Which of these 12 crystals of two elements has a volume per atom of 18.199 Å³, give or take 0.400 Å³? We go through them one by one, computing the volume per atom with LDA in the unnamed code. We already know the mean atomic mass of all the candidates:

```
candidate    structure  mean atomic mass (u)
ZrN2          I4_1/amd                  39.7
NbH2          fluorite                  31.6
LaBi         rock salt                 173.9
PtS2         CdI2 type                  86.4
YN           rock salt                  51.5
CaO          rock salt                  28.0
NaPt2      cubic Laves                 137.7
GaAs         rock salt                  72.3
Ge7Sn            P-43m                  78.4
YAu          CsCl type                 142.9
Ta2N             P-31m                 125.3
ZnS          rock salt                  48.7
```

Among earlier results for crystals of two elements, those with a higher mean atomic mass mostly have a larger volume per atom, so that is what guides the choice here. Beginning with ZnS, we get a volume per atom of 15.313 Å³. We're below the target, so we pick GaAs, whose mean atomic mass of 72.3 u is higher. That gives 18.171 Å³. That matches the target of 18.199 Å³, so this is the crystal the search was after.